# Reaching a target volume per atom in RbF (rock salt) through the pressure

The question is at which pressure the volume per atom of RbF (rock salt) reaches 21.522 Å³, within 0.080 Å³. I answered it with rSCAN calculations in GPAW. Calculations can only be done at 0, 1, 2 and 3 GPa.

At 0 GPa, the first calculation gives 22.186 Å³.

So far the value is too high. The next setting follows from the fact that pressure lowers the volume per atom, which points to 1 GPa. Its result is 21.526 Å³.

With this result inside the tolerance, the search is complete after two runs.